**Screening of crystals that contain indium for a chosen density**

The aim is to identify, among 13 crystals that contain indium, one with a density of 7.509 g/cm³ (within 0.100 g/cm³), calculating candidates one after another with PBE in VASP.

Already available for all candidates is the mean atomic mass, as listed here.

```
candidate,structure,mean atomic mass (u)
InFeO3,P6_3/mmc,43.7
AlIn3N4,P-43m,53.4
Al3Ga2InP6,P31m,43.4
InAgSb2,C2/m,116.6
In7Ag4Sb,R3m,113.1
AlIn2P3,P-3m1,58.3
Ga4In2As3N3,P3m1,64.6
AlGaIn2Sb4,Pmm2,101.7
AlIn,CsCl type,70.9
In3Ge2BiS8,C222,68.2
In2Pd2Bi,P3m1,130.3
In3BiAsP,Pm,109.9
Sc2AlInN4,Cm,36.0
```

Earlier results for crystals that contain indium show that those with a higher mean atomic mass mostly have a higher density. This trend guided the choice of candidates.

The search opens with Ga4In2As3N3, whose density comes out at 6.069 g/cm³. Below target. Next is In3BiAsP, chosen for its higher mean atomic mass (109.9 u), with the result 5.753 g/cm³. This step, to In3BiAsP, took the result away from the target despite the rule of thumb, and the mean atomic mass is therefore not all that matters. Since the value falls short, a candidate with a higher mean atomic mass comes next. That is In2Pd2Bi (130.3 u), which gives 9.640 g/cm³. A linear estimate from the last two results places the target near a mean atomic mass of 119.1 u, so InAgSb2, at 116.6 u the closest among those left, is calculated next. It yields 7.524 g/cm³. Hence this crystal is the one being looked for, and no further candidates need to be examined.